At which pressure does the lattice parameter c of TiNbV2O8 (P2/m) reach 9.185 Å within 0.005 Å? Determined by calculations with PBEsol in GPAW. Only the settings 0, 2.5, 5 and 7.5 GPa are available for runs.

Starting at 2.5 GPa, the result is 9.217 Å. It is known that pressure usually shortens the lattice parameters. With the value too high, this favours 5 GPa, which gives 9.185 Å. The search is complete after two runs, as this result lies within tolerance.